The runs below search for the strain along [1-100] under uniaxial stress that gives WMoSe2S2 (P-3m1) a volume per atom of 19.24 Å³, allowing 0.01 Å³ either way. They were done with r2SCAN+D3(BJ) in VASP 6.6.1. The settings covered by the runs are -1, -0.5, 0, +0.5 and +1 %. No other settings can be checked with this data.

A first run is made at 0 %. It gives 19.18 Å³.

The current value is too low, and stretching a crystal usually gives it more volume. The search therefore moves to +1 %, which gives 19.30 Å³.

A straight line through the last two runs reaches the target at about +0.50 %. The nearest available setting is +0.5 %, which gives 19.24 Å³.

This meets the target of 19.24 Å³ within the tolerance. The search took three runs in total.